**Screening of crystals of space group P31m that contain arsenic for a target bulk modulus**

Calculations with MACE-MPA-0 in MACE 0.3.16 are made, candidate by candidate, to find which of 14 crystals of space group P31m that contain arsenic reaches a bulk modulus of 48 GPa within 6 GPa. Values of mean nearest-neighbour distance from earlier calculations are available for all candidates. They are given below.

```json
[
  {"candidate": "Al3Ga2InAs6", "mean nearest-neighbour distance (Å)": 2.50},
  {"candidate": "Al6As3PN2", "mean nearest-neighbour distance (Å)": 2.13},
  {"candidate": "Cd2BiAsTe6", "mean nearest-neighbour distance (Å)": 2.88},
  {"candidate": "YSc3Ga3In2As9", "mean nearest-neighbour distance (Å)": 2.72},
  {"candidate": "In6SbAs5", "mean nearest-neighbour distance (Å)": 2.69},
  {"candidate": "In6As3P2N", "mean nearest-neighbour distance (Å)": 2.45},
  {"candidate": "Al6Sb3AsP2", "mean nearest-neighbour distance (Å)": 2.47},
  {"candidate": "Al6As3P2N", "mean nearest-neighbour distance (Å)": 2.22},
  {"candidate": "In6As5N", "mean nearest-neighbour distance (Å)": 2.48},
  {"candidate": "Eu3Zn6As5P", "mean nearest-neighbour distance (Å)": 2.62},
  {"candidate": "Eu3Zn6AsP5", "mean nearest-neighbour distance (Å)": 2.57},
  {"candidate": "Al6Sb3As2P", "mean nearest-neighbour distance (Å)": 2.49},
  {"candidate": "TiOsAs", "mean nearest-neighbour distance (Å)": 2.56},
  {"candidate": "B6As2PN3", "mean nearest-neighbour distance (Å)": 1.71}
]
```

A trend is known from earlier results for crystals of space group P31m that contain arsenic: a larger mean nearest-neighbour distance mostly goes with a lower bulk modulus. It is applied here to guide the choice.

Calculation of the first candidate, Eu3Zn6AsP5, yields 65 GPa. A larger mean nearest-neighbour distance is sought because the last value is too high. The candidate In6SbAs5 (2.69 Å) is taken and gives 49 GPa. The crystal sought is thereby found, and no further candidates are examined.